Using r2SCAN+D3(BJ) in VASP 6.6.1, we calculate the density of 8 crystals of three elements one at a time until one reaches 3.1 g/cm³, within 0.2 g/cm³. The following list gives the known mean atomic mass for all candidates.

| candidate | structure | mean atomic mass (u) |
|---|---|---|
| H13O6F | P1 | 6.40 |
| KMgF3 | cubic perovskite | 24.08 |
| MnAl2O4 | spinel | 24.70 |
| HfMoC2 | P4/mmm | 74.62 |
| BaTiO3 | R3m | 46.64 |
| Si8HC8 | Pm | 18.93 |
| H11NO4 | P1 | 5.57 |
| Ge2Sb2Te5 | P-3m1 | 114.09 |

Earlier results for crystals of three elements show that those with a higher mean atomic mass mostly have a higher density, and we use this to guide the choice of the next candidate. The search starts with H13O6F, for which the result is 1.0 g/cm³. The value is too low. A higher mean atomic mass should help, so we take KMgF3, whose mean atomic mass is 24.08 u, and obtain 3.2 g/cm³. This is the crystal we were looking for, so the search ends here after two runs.